**Finding the biaxial strain in the (0001) plane for a target volume per atom in MgZnO2 (P3m1)**

For MgZnO2 (P3m1), the biaxial strain in the (0001) plane is varied until the volume per atom reaches 12.41 Å³, within 0.02 Å³. Each value comes from PBE in the unnamed code. Runs are only possible at the settings -1.5, 0, +1.5 and +3 %.

We start at 0 % and obtain 12.26 Å³. Stretching a crystal usually gives it more volume. With the value so far too low, the search continues at +3 %, which yields 12.53 Å³.

The last two runs, joined by a straight line, point to about +1.7 %. The closest setting we can use is +1.5 %, giving 12.42 Å³. This meets the target of 12.41 Å³ within tolerance, and the search ends after three runs in total.